At what biaxial strain in the (001) plane does CuSe2 (Pnnm) reach a mean nearest-neighbour distance of 2.4196 Å, to within 0.0010 Å? To find out, we run PBEsol calculations in VASP 6.6.1 at several settings. The set of settings that can be run is fixed to -1.6, -0.8, 0, +0.8 and +1.6 %.

At −0.8 %, the first calculation comes out at 2.4076 Å. The result so far is too low. Since stretching a crystal usually moves its atoms apart, the next run moves to +0.8 %, which gives 2.4191 Å. This meets the target within the tolerance. The search took two runs in total.